For TiWO5 (Amm2), the biaxial strain in the (001) plane was sought at which the calculated strain normal to the plane equals 2.361 % within 0.200 %. All runs used PET-OMAD-S in UPET 0.3.1. Only the settings -2.4, -1.2, +1.2 and +2.4 % were accessible in the calculations.

At +2.4 %, the initial value is -1.497 %.

It is known that a crystal that is stretched in a plane usually gets thinner across it. With the current value too low, +1.2 % is chosen next and yields -0.791 %.

A further step in the same direction, to -1.2 %, gives 0.862 %.

A linear estimate from the last two points puts the target near -3.4 %, so the next run is at -2.4 %, the closest available setting. It yields 2.232 %.

This lies within the tolerance, so the search ends here.